## Searching crystals that contain gallium for the desired band gap

This section follows a search through 13 crystals that contain gallium for a band gap of 0.824 eV, with a tolerance of 0.060 eV, where each candidate was calculated in turn with PBEsol in GPAW. The geometries were taken from an earlier relaxation with PBE. The candidates are listed below together with their mean atomic mass, known in advance.

| candidate | structure | mean atomic mass (u) |
|---|---|---|
| Ga2Cd3Pt3 | Pm | 132.74 |
| Sc2GaInO6 | P-6m2 | 37.04 |
| Al4GaP5 | I-4 | 33.25 |
| AlGa4Sb3AsP | P1 | 77.71 |
| InGaZnO4 | R3m | 44.85 |
| AlGa3Cu4O8 | P-3m1 | 38.65 |
| GaIn3O6 | Cm | 51.02 |
| GaNiCuAu | F-43m | 97.23 |
| Al2Ga4SbAs2P3 | Cm | 58.12 |
| GaTlSe2 | I222 | 108.01 |
| GaCuSn2O6 | R3 | 46.67 |
| AlGa3AsN3 | P3m1 | 44.14 |
| GaInSe3 | P6_3/mmc | 84.29 |

The choice of candidates was guided by a trend seen earlier for crystals that contain gallium: where the mean atomic mass is higher, the band gap is mostly smaller. The search begins with Ga2Cd3Pt3, which gives a band gap of 0.000 eV. Since the result lies below the target, the next candidate has a lower mean atomic mass. It is GaNiCuAu, at 97.23 u, and it gives 0.000 eV. Being too low, the result leads to Al2Ga4SbAs2P3, a candidate with a lower mean atomic mass of 58.12 u. Its calculation gives 0.600 eV. The two most recent results, joined by a straight line, point to a mean atomic mass near 43.52 u, and AlGa3AsN3, with 44.14 u the closest of those left, gives 0.000 eV. The value for AlGa3AsN3 runs counter to the rule of thumb and moves away from the target, so the mean atomic mass alone does not settle the matter, and the search continues. To raise the value, the search moves to a lower mean atomic mass and takes Al4GaP5 (33.25 u), which gives 1.540 eV. A linear estimate from the two latest results places the target near a mean atomic mass of 38.31 u, so AlGa3Cu4O8, whose mean atomic mass of 38.65 u is the closest among those remaining, is next. It gives 0.842 eV. The value is close enough to 0.824 eV to identify this crystal as the one sought, after six runs.